The aim here is to find which of 12 crystals of three elements has a minimum direct gap of 7.61 eV within 0.30 eV, calculating the minimum direct gap with PBE0 in VASP 6.6.1 for one candidate at a time. Each structure entered these calculations after a prior relaxation with PBE. Each candidate's mean atomic mass, available before the search, appears in the table below.

| candidate | mean atomic mass (u) |
|---|---|
| GaIn2As3 (P3m1) | 87.35 |
| K5Sr2Bi3 (I4/mmm) | 99.77 |
| HfTiO4 (I-4m2) | 48.39 |
| HfSi2O6 (C2) | 36.74 |
| LaYO3 (P3m1) | 55.16 |
| Mg3P2O8 (P2_1/c) | 20.22 |
| KTlCl2 (P-3m1) | 78.59 |
| GaSbTe3 (Cc) | 114.86 |
| HfSO5 (Pnma) | 41.51 |
| Sc2AlN3 (I4/mmm) | 26.49 |
| TiSiC2 (P6_3mc) | 24.99 |
| MgSnN2 (P3m1) | 42.76 |

The choice of candidates was guided by a trend seen earlier for crystals of three elements: where the mean atomic mass is higher, the minimum direct gap is mostly smaller.

TiSiC2 is taken first, and its minimum direct gap comes to 2.76 eV.

Since the result lies below the target, the next candidate has a lower mean atomic mass. It is Mg3P2O8, at 20.22 u, and it gives 7.70 eV.

The value is close enough to 7.61 eV to identify this crystal as the one sought, after two runs.